Which of these 8 crystals of space group R-3m has a volume per atom of 13.1 Å³? We accept anything within 0.5 Å³ and check candidates one by one with PET-OMAD-S calculations in UPET 0.3.1.

Here is the mean atomic mass of each candidate, known before the search starts.

| candidate | mean atomic mass (u) |
|---|---|
| TaV2B6 | 38.6 |
| TiTa | 114.4 |
| NbV2B6 | 28.8 |
| LiYTe2 | 87.8 |
| Pd | 106.4 |
| SrCN2 | 31.9 |
| LiCoTe2 | 80.3 |
| NaCu4Sb2 | 74.4 |

Among crystals of space group R-3m, earlier results show that a higher mean atomic mass mostly comes with a larger volume per atom. This guides which candidate we try next.

Our first choice is LiCoTe2, and we get 20.5 Å³. The result exceeds the target. The next choice, TaV2B6, has a lower mean atomic mass of 38.6 u and gives 8.2 Å³. With the value below the target, NaCu4Sb2 is tried next for its higher mean atomic mass of 74.4 u. The result is 18.5 Å³. After three runs, the picture is this. Based on our results and the rule behind the search, the wanted crystal should have a mean atomic mass between 38.6 u and 74.4 u. When we check the untried candidates, not one of them has a mean atomic mass in that interval. So we close the search without finding it. For reference, the closest value we saw was TaV2B6's, 8.2 Å³.